We look for the shear strain between [001] and [110] at which CoSi2 (fluorite) has a mean nearest-neighbour distance of 2.313 Å, within 0.001 Å, using PBE calculations in VASP. Calculations are available only at the following settings: 0, +1.5, +3 and +4.5 %.

At 0 %, the result is 2.320 Å. Starting at an extreme setting gave a value above the target. The remaining candidates therefore all lie on one side, and +3 % is tried next. The result is 2.307 Å.

From the last two runs, a linear estimate gives about +1.6 %. The closest available setting, +1.5 %, yields 2.313 Å. The result is close enough to the target of 2.313 Å, and the search stops here.